At what strain along [110] under uniaxial stress does SrWO4 (I4_1/a) arrive at a volume per atom of 14.56 Å³, give or take 0.02 Å³? The search below answers this with r2SCAN calculations in VASP 6.6.1. Because runs can only be performed at -3, -1.5, 0, +1.5 and +3 %, the question comes down to choosing among these settings.

A first calculation at 0 % yields 14.75 Å³. So far the result is too high. Physics offers a guide here: stretching a crystal usually gives it more volume. Following that hint, the next run uses −1.5 % and yields 14.66 Å³. A straight line through the last two runs reaches the target at about −3.2 %. The nearest available setting is −3 %, which gives 14.57 Å³. That is within the tolerance, so the search ends there, after three runs.